## Finding the share of Sb replaced by As at which InSb (I-4m2) reaches a target lattice parameter c

Here the share of Sb replaced by As is varied until the lattice parameter c of InSb (I-4m2) comes to 3.1919 Å, allowing 0.0070 Å either way. Each run is a PBE calculation in VASP 6.6.1. Of all the settings one might want, only 0, 25, 50, 75 and 100 % can actually be computed.

The first run, at 0 %, gives 3.2344 Å. The first run used a setting at one end of the range, and its value came out too high. That leaves only the settings on one side, so the next run uses 50 %. It gives 3.1574 Å. Drawing a straight line through the last two points puts the target near 28 %. I used 25 %, the closest available setting, and got 3.1968 Å. That counts as a match for the target, and the search is finished after three runs.